The biaxial strain in the (110) plane at which SiC (zinc blende) reaches a target minimum direct gap

We look for the biaxial strain in the (110) plane at which the minimum direct gap of SiC (zinc blende) reaches 4.311 eV within 0.020 eV, and answer this with PBEsol calculations in VASP 6.6.1. We use crystal structures that were relaxed beforehand with PBE. The available settings are 0, +0.75, +1.5 and +2.25 %, and no others.

The search begins at +1.5 %, where the result is 4.213 eV. This lies below the target, and a single run does not show which way to go, so we make a second run at +0.75 %, which gives 4.323 eV. The value falls within the tolerance, and the search concludes here. By interpolation, we estimate that exactly 4.311 eV lies at about +0.832 %.